Which of the crystals of space group F-43m that contain nitrogen has the wanted bulk modulus

We look for a crystal among 9 crystals of space group F-43m that contain nitrogen with a bulk modulus of 275.16 GPa. A result within 4.00 GPa counts. Each candidate is calculated on its own with PET-OMAD-S in UPET. The table below lists the mean nearest-neighbour distance of each candidate. These values come from earlier calculations.

| candidate | mean nearest-neighbour distance (Å) |
|---|---|
| TiSi5N8 | 1.850 |
| ZrSi4GeN8 | 1.898 |
| TiSn5N8 | 2.067 |
| ZnSnN2 | 2.039 |
| ZrSn5N8 | 2.120 |
| ZrSi5N8 | 1.860 |
| HfSn5N8 | 2.113 |
| Si5PbN8 | 1.866 |
| Zr5SiN8 | 2.008 |

The choice was guided by earlier results for crystals of space group F-43m that contain nitrogen. In that group, those with a larger mean nearest-neighbour distance mostly have a lower bulk modulus.

1. We start with ZrSn5N8. The result is 179.05 GPa.
2. The value is too low, so the next crystal needs a smaller mean nearest-neighbour distance. We try Si5PbN8 (1.866 Å) and get 274.81 GPa.

This is within the tolerance. So this crystal is the one, found after two runs.